I want the biaxial strain in the (0001) plane at which La2ScAlO6 (R-3) has an in-plane stress of −3.0 GPa, to within 0.6 GPa. To find it, I run PBEsol calculations in Quantum ESPRESSO 7.5. For the calculations, I am limited to -1.6, -0.8, +0.8 and +1.6 %.

Starting at +1.6 %, I get 5.8 GPa.

The result is too high. I know that more stretching needs more tensile stress, so the next setting is +0.8 %. It gives 3.0 GPa.

A straight line through the last two runs reaches the target at about −0.91 %. The nearest available setting is −0.8 %, which gives −3.1 GPa.

That is close enough to the target of −3.0 GPa, and I stop.

Here is the full list of runs, kept in the order I ran them.

| strain (%) | in-plane stress (GPa) |
|---|---|
| 1.6 | 5.8 |
| 0.8 | 3.0 |
| −0.8 | −3.1 |